This section identifies which of 13 crystals of four elements reaches an elastic constant C33 of 68.8 GPa to within 10.0 GPa. Each candidate is calculated in turn with SevenNet-0 in SevenNet 0.13.0. Earlier calculations provide the volume per atom of each candidate, listed as follows.

```
candidate    structure  volume per atom (Å³)
HfZn4SiO8          I-4                12.962
LaNi2SiGe         I4mm                16.891
BaZrAl2O6       P4/mmm                10.889
Mn3Al6CoCu2     P4/mmm                12.899
Mn2HgTe2Se        P3m1                31.107
Fe2CoRhN        P4/mmm                11.368
Al2NiCuPt         P3m1                14.830
Co7Ag2Sn2Bi       P3m1                14.583
BaCaCd2O4       P4/mmm                16.487
LuGa2Ni2C       I4/mmm                14.561
HfW2MoN2          P4mm                12.650
ZnInNiSn          P3m1                19.450
Mg5HgSe2S4        P3m1                25.026
```

Earlier results for crystals of four elements link a larger volume per atom to a lower elastic constant C33 in most cases, and the candidates are chosen accordingly.

As the first candidate, Al2NiCuPt has an elastic constant C33 of 247.9 GPa.

The value is too high. We therefore turn to ZnInNiSn, whose volume per atom is larger at 19.450 Å³, and obtain 124.1 GPa.

To lower the result, we select Mg5HgSe2S4, with a larger volume per atom of 25.026 Å³. Its value is 69.3 GPa.

This crystal meets the target, and no further candidates are examined.